# Biaxial strain in the (001) plane as a handle on the volume per atom of BeSO4 (I-4)

For BeSO4 (I-4), we want the biaxial strain in the (001) plane that gives a volume per atom of 11.684 Å³ within 0.030 Å³. Calculations with PBEsol in Quantum ESPRESSO settle this. We can run the calculations at -2, -1, 0, +1 and +2 %, and at no other settings.

The first run, at -2 %, gives 11.499 Å³. Because stretching a crystal usually gives it more volume, a value that is too low calls for -1 % next. This run gives 11.669 Å³. That is close enough to the target of 11.684 Å³, and the search stops.